We look for a crystal with a minimum direct gap of 1.496 eV, give or take 0.040 eV, among 12 crystals that contain arsenic. Each candidate is calculated in turn with PW91 in FLEUR MaX-R8.1. The crystal structures had been relaxed with PBE before these calculations. Below are the candidates together with their known mean atomic mass.

```
candidate	structure	mean atomic mass (u)
Ga4As3P	I-42m	67
Ca2Mg4Bi3As	Cm	88
Al3GaAs2P2	Pmm2	45
GaAlAs2	P-4m2	62
CeAg2As2	P-3m1	101
Cs2CuAsCl6	Fm-3m	62
Li4AsH	I4_1/a	17
AlGa2AsP2	P3m1	51
Al2SbAs	P-4m2	63
Cs2CuAsBr6	Fm-3m	88
Ga2AsP	R3m	61
Al2AsP	P-4m2	40
```

In crystals that contain arsenic, as earlier results show, the minimum direct gap mostly decreases as the mean atomic mass becomes higher. This served as our guide in the search. We start with CeAg2As2, which gives 0.475 eV. To bring the value up, we take Al3GaAs2P2, which has a lower mean atomic mass (45 u). This gives 1.487 eV. This crystal is the one the search was after. Finding it took two runs in total.